Searching crystals of space group R3 for a crystal with a given formation energy

Among 9 crystals of space group R3, we look for a formation energy of -2.597 eV/atom within 0.080 eV/atom, running PBEsol calculations in SIESTA 5.4.2 for one candidate at a time.

Earlier calculations provide the volume per atom of each candidate, listed below.

```
candidate	volume per atom (Å³)
NaLiNb2Se6	23.1
InNi2SbO6	11.0
NaLiNb2S6	20.1
InNi2BiO6	10.7
ScAl2RuO6	9.8
Co3NiSn4	15.5
Li2TaSbO6	10.6
SrSiAs	25.6
NaLiNb2O6	11.4
```

Among crystals of space group R3, a larger volume per atom mostly goes with a higher formation energy, according to earlier results. The search uses this to pick candidates.

First we calculate NaLiNb2Se6 and obtain -0.757 eV/atom. To bring the value down, we take NaLiNb2O6, a crystal with a smaller volume per atom of 11.4 Å³. The result is -2.640 eV/atom. This is the crystal in question, and the search ends after two runs.